Task: find the biaxial strain in the (001) plane at which Si7Ge (P-4m2) has a density of 2.806 g/cm³ (tolerance 0.004 g/cm³). Method: Tersoff, in LAMMPS. The admissible settings are -3, -2, -1 and 0 %, and no others.

First result, at -3 %, is 2.833 g/cm³. Result so far: too high. Known relation: stretching a crystal usually lowers its density. Next setting accordingly: -1 %. Value: 2.776 g/cm³. The linear estimate is about -2.1 %, and the nearest setting available is -2 %. It gives 2.804 g/cm³. The target is 2.806 g/cm³, and this result is within the tolerance. Total: three runs.